### A screen of crystals that contain titanium for a target minimum direct gap

Using r2SCAN in the unnamed code, we went through 10 crystals that contain titanium one candidate at a time, looking for one with a minimum direct gap of 2.3 eV, within 0.1 eV. The following table collects the formation energy for each candidate, as obtained in earlier calculations.

```json
[
  {"candidate": "Sr2TiPbO6", "structure": "P4/mmm", "formation energy (eV/atom)": -2.6013},
  {"candidate": "Ba2SrTi3O9", "structure": "Cmmm", "formation energy (eV/atom)": -3.4190},
  {"candidate": "TiWO4", "structure": "P-42_1m", "formation energy (eV/atom)": -2.6408},
  {"candidate": "BaMgTi2O6", "structure": "R3m", "formation energy (eV/atom)": -3.1401},
  {"candidate": "ZrHfTi2S8", "structure": "Pmm2", "formation energy (eV/atom)": -1.5553},
  {"candidate": "TiMnRhGe", "structure": "F-43m", "formation energy (eV/atom)": -0.5445},
  {"candidate": "TiZnCu2Se2S2", "structure": "Fmm2", "formation energy (eV/atom)": -0.8174},
  {"candidate": "Ba2Ti3PbO9", "structure": "P-3m1", "formation energy (eV/atom)": -3.1085},
  {"candidate": "NaLuTi2O6", "structure": "Amm2", "formation energy (eV/atom)": -3.2158},
  {"candidate": "Hf3TiO8", "structure": "Immm", "formation energy (eV/atom)": -3.6303}
]
```

Earlier work on crystals that contain titanium shows that their formation energy and minimum direct gap mostly move in opposite directions: a higher formation energy tends to mean a smaller minimum direct gap. This informs our choice. The first candidate is TiZnCu2Se2S2, with a minimum direct gap of 0.8 eV. Being below the target, this calls for a candidate with a lower formation energy. Sr2TiPbO6, at −2.6013 eV/atom, gives 1.5 eV. The result falls short of the target, which points to a lower formation energy. We therefore take Ba2SrTi3O9 (−3.4190 eV/atom) and obtain 2.3 eV. This is within the tolerance of the target value, so this crystal is the one we were looking for, found after three runs.